The target is a band gap of 0.583 eV for Cd3HgSe4 (Pm), within 0.005 eV. I varied the biaxial strain in the (100) plane and calculated each setting with r2SCAN in GPAW 26.7.0. The runs are limited to -3.6, -2.4, -1.2 and 0 %.

I started at 0 %. That gives 0.603 eV.

My first run sat at the very end of the available settings. Its value came out too high. So the search can only move in one direction. I ran -2.4 % next. The result is 0.552 eV.

A linear estimate through the last two runs points to about -0.9 %. -1.2 % is the nearest setting available, and it gives 0.586 eV.

That is close enough to the target of 0.583 eV, and I stopped there.